Which of these 14 crystals that contain silver has a net spin moment per atom of 0.141 μB, give or take 0.030 μB? We work through them one by one with WC runs in SIESTA.

Below is the mean nearest-neighbour distance per candidate, as found in earlier calculations.

| candidate | mean nearest-neighbour distance (Å) |
|---|---|
| Al2Ni2CuAg5 (Pm) | 2.637 |
| Al2CoAg (P4/mmm) | 2.554 |
| CoCu5Ag2 (P3m1) | 2.535 |
| Mn3Zn4Ag (Cmmm) | 2.612 |
| Ti3Ag5 (Amm2) | 2.805 |
| NiCu2Ag (R-3m) | 2.506 |
| AlNiCu2Ag (Pm) | 2.550 |
| NiAgO2 (R-3m) | 1.977 |
| CoAg3 (Imm2) | 2.731 |
| TiAg (CsCl type) | 2.804 |
| Ca2AgOsO6 (Fm-3m) | 2.111 |
| CoAg (P4/mmm) | 2.644 |
| CoCuAgSn (F-43m) | 2.682 |
| Al2Ni2Cu3Ag3 (Pm) | 2.549 |

Earlier results for crystals that contain silver show that those with a larger mean nearest-neighbour distance mostly have a larger net spin moment per atom, which helps pick the next candidate.

1. We started with Al2Ni2Cu3Ag3. Its net spin moment per atom comes out at 0.043 μB.
2. Too low, so we chose Mn3Zn4Ag, with a larger mean nearest-neighbour distance of 2.612 Å. It gives 1.108 μB.
3. From a straight line through the last two results, we'd want a mean nearest-neighbour distance near 2.555 Å. Al2CoAg comes nearest (2.554 Å) and gives 0.132 μB.

That matches 0.141 μB within the tolerance, so this is our crystal.